### Finding a crystal with a specified density among crystals that contain lanthanum

This search looks for a density of 7.35 g/cm³, within 0.20 g/cm³, among 12 crystals that contain lanthanum. Each candidate is calculated in turn with MACE-MPA-0 in MACE 0.3.16. Each candidate is listed with its known mean atomic mass.

| candidate | structure | mean atomic mass (u) |
|---|---|---|
| LaTiBi2O6 | P3m1 | 70.1 |
| KLaSi4 | Pmmm | 48.4 |
| LaYBr3Cl3 | P3 | 71.7 |
| LaNbAlPbO6 | F-43m | 56.2 |
| La2MnCdO6 | R-3 | 54.1 |
| NaCa2LaTi4O12 | P-42m | 31.3 |
| LaScCO | R3m | 53.0 |
| LiLaTi2O6 | P4/mmm | 33.8 |
| LaRu3As2 | P6/mmm | 98.7 |
| LaYO3 | P2_1/m | 55.2 |
| LaBiO4 | C2/c | 68.6 |
| LaGdRu6Sn4 | P6/mmm | 114.8 |

In earlier results for crystals that contain lanthanum, a higher mean atomic mass usually accompanies a higher density. Candidates are chosen with this in mind.

LiLaTi2O6 is calculated first. The result is 4.72 g/cm³. This falls short of the target. The next candidate has a higher mean atomic mass. We choose LaBiO4, with 68.6 u, which yields 7.47 g/cm³. The search is complete after two runs, as this crystal meets the target within the tolerance.